### Going through crystals that contain ruthenium for one with the wanted density of states near the Fermi level

This search goes through 12 crystals that contain ruthenium looking for a density of states near the Fermi level of 0.618 states/eV per atom (tolerance 0.030 states/eV per atom). Each candidate is calculated on its own, using r2SCAN in the unnamed plane-wave code.

Here is the mean atomic mass for every candidate, known before the search:

| candidate | structure | mean atomic mass (u) |
|---|---|---|
| Ti5Ru3 | P4/mmm | 68 |
| Zr2RuN3 | P-3m1 | 54 |
| RuMo | R-3m | 99 |
| NiCuRu | P3m1 | 74 |
| Ta2PtRu | I4/mmm | 165 |
| Al3RhRu2 | Cmmm | 64 |
| NbRuSi | half-Heusler | 74 |
| HoRu2Ge2 | I4/mmm | 102 |
| Al4CuRu | I422 | 45 |
| Ti2CuRu | P2_1/m | 65 |
| CoRuSi4 | P4/mmm | 45 |
| Al2NiRu | P4/mmm | 53 |

Earlier results for crystals that contain ruthenium show that those with a higher mean atomic mass mostly have a higher density of states near the Fermi level, which helps pick the next candidate.

1. Run 1 is Al2NiRu, and the density of states near the Fermi level comes out as 0.330 states/eV per atom.
2. Too low, so we chose NiCuRu, with a higher mean atomic mass of 74 u. It gives 1.072 states/eV per atom.
3. Linear estimate: a mean atomic mass of about 61 u. The nearest remaining candidate is Al3RhRu2 at 64 u, which gives 0.609 states/eV per atom.

This one fits 0.618 states/eV per atom within the tolerance, so the search ends here after three runs.